For ZnS (zinc blende), the aim is a density of 4.126 g/cm³, within 0.005 g/cm³, and the biaxial strain in the (001) plane needed for it is sought through calculations with Stillinger-Weber in LAMMPS. Runs could be performed at -1, 0, +1 and +2 % and at no other settings.

Starting at 0 %, the value obtained is 4.097 g/cm³. The value so far was too low. Since stretching a crystal usually lowers its density, the next run moved to −1 %, which gave 4.126 g/cm³. The result falls within the tolerance, which concluded the search.